The question addressed here is which biaxial strain in the (001) plane gives Ba2TaFeO6 (P4/mmm) an in-plane stress of 4.76 GPa, with a tolerance of 0.50 GPa. The answer is obtained from PET-OMat-S calculations in UPET 0.3.1. Calculations are available only at the following settings: -1.6, -0.8, +0.8 and +1.6 %.

The first run, at +0.8 %, gives 2.32 GPa.

The present value is too low. As more stretching needs more tensile stress, the appropriate next setting is +1.6 %. The calculation at this setting gives 4.48 GPa. This is sufficiently close to 4.76 GPa, and the search concludes at this point.